The lattice parameter c of Ba2ZrTaO6 (P4/mmm) was to be brought to 8.323 Å, within 0.005 Å, by choosing the pressure. Each run used r2SCAN in VASP. Runs were possible only at 0, 2.5, 5 and 7.5 GPa.

At 2.5 GPa, the first run gave 8.284 Å. The last value came out too low. As pressure usually shortens the lattice parameters, the appropriate side was clear, and 0 GPa produced 8.322 Å. That met the target of 8.323 Å within the tolerance, which closed the search.